Finding the biaxial strain in the (0001) plane that gives CuCl (wurtzite) a chosen density

Calculations with PBE in GPAW 26.7.0 determine the biaxial strain in the (0001) plane that brings the density of CuCl (wurtzite) to 4.04 g/cm³ within 0.01 g/cm³. Runs are possible only at -1, 0, +1 and +2 %.

Starting at 0 %, the result is 4.08 g/cm³.

The result is too high, and stretching a crystal usually lowers its density. The search therefore continues with +1 %, giving 4.04 g/cm³.

That matches 4.04 g/cm³ within tolerance, and the search stops here, after two runs.